The question addressed here is at which biaxial strain in the (0001) plane the volume per atom of ZrSe2 (CdI2 type) reaches 23.92 Å³, within 0.06 Å³. It is answered by PBE+D3(BJ) calculations in GPAW 26.7.0. Calculations can be carried out only at -1.5, -0.75, 0, +0.75 and +1.5 %.

Starting at 0 %, the calculation returns 24.21 Å³. The current value is too high. It is known that stretching a crystal usually gives it more volume. The search therefore moves to -0.75 %, which yields 23.90 Å³. With this result inside the tolerance, the search ends.